**Finding the biaxial strain in the (001) plane that gives VPbO3 (P4mm) a chosen density**

Below, the biaxial strain in the (001) plane is varied for VPbO3 (P4mm) until its density lies within 0.007 g/cm³ of 7.717 g/cm³. The calculations were done in VASP 6.6.1 with PBEsol. Results can be looked up for the settings 0, +0.75, +1.5 and +2.25 %, but not for any intermediate setting.

The search begins with a run at 0 %. The result is 7.659 g/cm³.

With the first run at the edge of the range and its value too low, there is just one direction left. We continue with +1.5 % and obtain 7.721 g/cm³. That is close enough to the target of 7.717 g/cm³, and the search ends after two runs.